Searching among crystals of space group P3m1 that contain nitrogen for a wanted bulk modulus

There are 13 crystals of space group P3m1 that contain nitrogen to choose from. The target is a bulk modulus of 298.52 GPa, with a tolerance of 9.00 GPa. The candidates are calculated one after another with PBEsol in the unnamed code. For each candidate, the formation energy is already known from earlier work. The table shows these values.

| candidate | formation energy (eV/atom) |
|---|---|
| AlGa3PN3 | -0.548 |
| Ti2VCN2 | -1.416 |
| ZrHfNb2N4 | -1.566 |
| HfWN | -0.779 |
| Hf2VCN2 | -1.370 |
| In6AsPN4 | 0.090 |
| ZrCuN2 | -0.644 |
| TaAlCN | -0.501 |
| GaIn5N6 | -0.055 |
| AlIn3P3N | -0.134 |
| MgSnN2 | -0.318 |
| Hf2CrCN2 | -1.195 |
| AlInSbN | 0.008 |

The choice of candidate follows earlier results. For crystals of space group P3m1 that contain nitrogen, the bulk modulus mostly falls as the formation energy rises.

The first candidate is GaIn5N6. Its bulk modulus comes out as 140.92 GPa.

The value lies below the target. A crystal with a lower formation energy is therefore next. This is Hf2CrCN2, at -1.195 eV/atom. The result is 251.87 GPa.

The result falls short of the target. The next crystal needs a lower formation energy. ZrHfNb2N4 fits this with -1.566 eV/atom. Its result is 302.43 GPa.

ZrHfNb2N4 gives 302.43 GPa, which is close enough to 298.52 GPa. The whole search used three runs.